The question addressed is which pressure gives Ba2Sn3PbO9 (P4/mmm) a band gap of 1.054 eV to within 0.040 eV. The answer comes from a series of PBE calculations in VASP. Runs are possible only at the following settings: 0, 2.5, 5, 7.5 and 10 GPa.

At 2.5 GPa, the starting point, the result is 0.864 eV.

Because the result is too low and one run cannot tell which way to go, 0 GPa is tried as a second setting, giving 0.657 eV.

A linear estimate based on the last two runs gives about 4.8 GPa, and the run at the nearest available setting, 5 GPa, results in 1.060 eV.

This result lies within the tolerance around the target of 1.054 eV, so the search stops here after three runs.